A target minimum direct gap among crystals of space group C2

Using PBE in VASP, the minimum direct gap is calculated candidate by candidate until one of the 14 crystals of space group C2 comes within 0.100 eV of 1.036 eV. Each candidate's mean nearest-neighbour distance comes from earlier calculations and is shown in the following table.

```
candidate    mean nearest-neighbour distance (Å)
NaGaP2S7                                    2.18
LiTaNbAgO6                                  2.01
Sc3B5N8                                     1.58
Zr3Si3N8                                    1.81
Al2Au2TeSe3                                 2.49
SiGe3Sn2N8                                  1.85
Zn2GeP2I2                                   2.44
CdSi2SnO7                                   1.73
LaLuNb2O8                                   1.97
MgZn2O3                                     1.99
ScAlN2O8                                    1.47
HfSnTe2Se2                                  2.62
TiSi2O6                                     1.65
LaTa2AlS8                                   2.39
```

Guided by earlier results for crystals of space group C2, the search assumes that a larger mean nearest-neighbour distance mostly means a smaller minimum direct gap.

Starting with SiGe3Sn2N8, the calculation gives 1.173 eV. With the result too high, LaLuNb2O8 follows, having a larger mean nearest-neighbour distance of 1.97 Å. It gives 3.778 eV. Contrary to the rule of thumb, LaLuNb2O8 took the value further from the target. Clearly mean nearest-neighbour distance does not decide everything, and the search continues. Since the value is above the target, a candidate with a larger mean nearest-neighbour distance is chosen: HfSnTe2Se2, at 2.62 Å. Its result is 0.447 eV. A linear estimate from the last two results gives a mean nearest-neighbour distance of about 2.51 Å. With 2.49 Å, Al2Au2TeSe3 is the closest of the remaining crystals, and it yields 0.922 eV. A straight line through the last two results puts the target at a mean nearest-neighbour distance of about 2.46 Å. Of the remaining candidates, Zn2GeP2I2 comes nearest (2.44 Å), and it gives 0.936 eV. Here the search is complete. This is the crystal that matches 1.036 eV.